This entry records the search for the biaxial strain in its plane at which the band gap of CrWO6 (single layer) reaches 0.826 eV, within 0.007 eV. Each run is a PBE calculation performed in VASP. Calculations are available only at the following settings: 0, +1, +2 and +3 %.

At 0 %, the initial calculation yields 0.907 eV.

At the extreme setting used first, the value was too high. This leaves only the settings on one side to be tried. The run at +1 % gives 0.883 eV.

From the last two runs, a linear estimate puts the target at about +3.4 %. Of the settings available, +3 % lies closest, and there the result is 0.811 eV.

With the target enclosed by the runs at +1 % and +3 %, the following calculation is made at the intermediate setting +2 %, giving 0.848 eV.

The search ends without a setting that satisfies the tolerance. The results for +2 % and +3 %, which are adjacent among the available settings, bracket the target of 0.826 eV, yet both fall outside the tolerance. The nearest result is 0.811 eV, at +3 %. A straight line between the two points meets the target at approximately +2.6 %.